**Finding a target minimum direct gap among crystals of three elements**

Calculations in SIESTA with BLYP+D3 give the minimum direct gap of one candidate at a time. The search covers 12 crystals of three elements. The target is 1.13 eV, within 0.10 eV. The structures were relaxed beforehand with PBEsol, a different method. For every candidate, the mean atomic mass is known in advance:

```
candidate  structure  mean atomic mass (u)
BaGa2As2      P2_1/c                 85.32
Al5In3P8          Cm                 45.45
Ga3AlN4         P3m1                 36.52
Al5In3N8          Cm                 36.96
Na2CuP          Cmcm                 35.12
Al3GaSb4         R3m                 79.71
AlInO3           R3c                 37.96
BPO4          P3_121                 17.63
Al5In3Sb8         Cm                 90.84
GeSiC2           R3m                 31.18
InAlN2          P3m1                 42.45
Al5In3As8         Cm                 67.42
```

We can use a trend here. Earlier results for crystals of three elements show that the minimum direct gap is mostly smaller where the mean atomic mass is higher. This points to the next candidate.

For GeSiC2, the first candidate, the calculation gives 3.06 eV. Too high. We move to a higher mean atomic mass and pick Al5In3As8 (67.42 u). The result is 1.07 eV. It meets the tolerance. This crystal is the answer, found after two runs.